Which of these 11 bismuth-doped crystals has a change in volume per atom of 1.514 %, within 0.200 %? We'll check them one by one, using PBE+D3(BJ) in VASP 6.6.1.

We already know the distance to the site's neighbours of each candidate from earlier calculations. Here they are.

```
candidate  crystal structure                                                                defect  mean distance to neighbours (Å)
W2Mo2SeS7               P3m1                                            Bi-doped, cell of 48 atoms                           2.8651
ScAsTeSe2                R3m                                            Bi-doped, cell of 35 atoms                           2.8224
Mo2Se3S                 P3m1                                            Bi-doped, cell of 24 atoms                           2.8002
TiSnS4                 P-3m1  Bi-doped, −1.2% biaxial strain in the (0001) plane, cell of 24 atoms                           2.9886
WMoTe2S2                P3m1                                            Bi-doped, cell of 36 atoms                           2.8784
WMoSe2S2                P3m1                                            Bi-doped, cell of 36 atoms                           2.8856
W4Te3Se5                P3m1                                            Bi-doped, cell of 36 atoms                           2.8609
VWSe2S2                 P3m1                                            Bi-doped, cell of 24 atoms                           2.7046
Zr2HfSe6                C2/m                                            Bi-doped, cell of 36 atoms                           2.8827
ZrTiS4                 P-3m1                                            Bi-doped, cell of 24 atoms                           2.6716
ZrSnTeSe3               P3m1                                            Bi-doped, cell of 24 atoms                           2.8561
```

Earlier results on bismuth-doped crystals tell us something. Distances to the site's neighbours and changes in volume per atom mostly move in opposite directions there. A larger distance to the site's neighbours points to a smaller change in volume per atom. That guides the search. Let's begin with Bi-doped ZrTiS4. We get 4.162 %. That's above the target. We go for a larger distance to the site's neighbours: Bi-doped Mo2Se3S, with 2.8002 Å. Result: 4.495 %. With Bi-doped Mo2Se3S we drifted away from the target. So there's more to it than the distance to the site's neighbours. Let's continue. Since the result lies above the target, I pick Bi-doped TiSnS4, whose distance to the site's neighbours is larger at 2.9886 Å. It gives 1.486 %. That matches 1.514 %. This is the one. It took three runs.